### Picking a crystal from films with (100) faces that contain oxygen by its electron affinity

The task is to pick out, among 11 films with (100) faces that contain oxygen, one with an electron affinity of 6.5 eV, within 0.1 eV. Each candidate is calculated in turn with PBE in Quantum ESPRESSO.

What earlier calculations tell us about the band gap of the candidates is summarised in this table.

\begin{tabular}{lrrr}
\hline
candidate & crystal structure & film & band gap (eV) \\
\hline
NaTaO3(100) & Cmcm & 14.4 Å & 3.748 \\
YTaO4(100) & I-4m2 & 4.0 Å & 4.398 \\
MgSiO3(100) & C2/m & 5.2 Å & 2.860 \\
Nb2O5(100) & C2/m & 6.5 Å & 2.121 \\
HfO2(100) & Pca2\_1 & 10.5 Å & 4.215 \\
ScInO3(100) & C2/m & 5.8 Å & 2.616 \\
ScAlO3(100) & C2/m & 10.6 Å & 2.873 \\
Sr2TiSnO6(100) & I4/m & 5.7 Å & 2.891 \\
SnO2(100) & I4/m & 16.2 Å & 0.659 \\
SiO2(100) & C222\_1 & 4.4 Å & 5.438 \\
TiGeO4(100) & P-42\_1m & 6.8 Å & 2.303 \\
\hline
\end{tabular}

For films with (100) faces that contain oxygen, previous calculations show that those with a larger band gap usually have a smaller electron affinity, and the search makes use of this trend. The calculation begins with HfO2(100) and returns 2.8 eV. The result falls short, which calls for a crystal with a smaller band gap. The choice falls on SnO2(100), at 0.659 eV, and the calculation gives 6.5 eV. That falls inside the tolerance, so this is the crystal the search set out to find.